We look for the share of Rh replaced by Sb that brings the mean nearest-neighbour distance of Rh3Se8 (R-3) to 2.540 Å. A deviation of 0.007 Å is allowed. The method is PET-OMAD-S, in UPET 0.3.1. The available settings are 0, 33.3, 66.7 and 100 %, and no others.

Start at 100 %. The result is 2.598 Å. The first value was too high, and it came from an end setting. Only one direction is open. The next run uses 33.3 % and gives 2.497 Å. A straight line through the last two runs reaches the target at about 62 %. The nearest available setting is 66.7 %. It gives 2.539 Å. This meets the target 2.540 Å. No further runs are needed.

All runs described above are listed here in order.

\begin{tabular}{lr}
\hline
share replaced (\%) & mean nearest-neighbour distance (Å) \\
\hline
100 & 2.598 \\
33.3 & 2.497 \\
66.7 & 2.539 \\
\hline
\end{tabular}